Search over share of Ru replaced by Fe for a wanted density of ZnRu2Ge (P4/mmm)

Calculations with PBE in VASP were used to find the share of Ru replaced by Fe at which ZnRu2Ge (P4/mmm) has a density of 9.21 g/cm³, within 0.08 g/cm³. Only 0, 25, 50, 75 and 100 % are available as settings for these runs.

The first run, at 25 %, gave 9.63 g/cm³. Too high a value was obtained, and one run does not show which way to go. A second run at 50 % gave 9.22 g/cm³. With this result the target of 9.21 g/cm³ is reached within the tolerance, and the search was ended after two runs.